Using r2SCAN+rVV10 in the unnamed code, candidates from 9 crystals of three elements are calculated one after another to find a band gap of 0.838 eV, within 0.200 eV. Listed below is the formation energy of every candidate, as obtained in earlier calculations.

| candidate | structure | formation energy (eV/atom) |
|---|---|---|
| ScInO3 | R-3 | -2.885 |
| Pb3TeS2 | Cmcm | -0.595 |
| Nb2VNi | Ama2 | -0.059 |
| NaMgF3 | cubic perovskite | -3.493 |
| SnAsBr | P3m1 | -0.332 |
| VSiGe | F222 | -0.263 |
| TaMo2S6 | C2/m | -1.031 |
| TaPt2S6 | C2/m | -0.676 |
| Sc4GaN5 | C2/m | -1.833 |

In earlier results for crystals of three elements, the band gap is mostly smaller where the formation energy is higher. This is used to choose the next candidate.

The first candidate is ScInO3, with a band gap of 3.902 eV. With the result too high, TaMo2S6 is chosen for its higher formation energy of -1.031 eV/atom. It yields 0.000 eV. According to a straight line through the last two points, a formation energy of about -1.429 eV/atom should meet the target. The closest remaining choice, Sc4GaN5 at -1.833 eV/atom, gives 0.789 eV. Thus the crystal being looked for is found after three runs.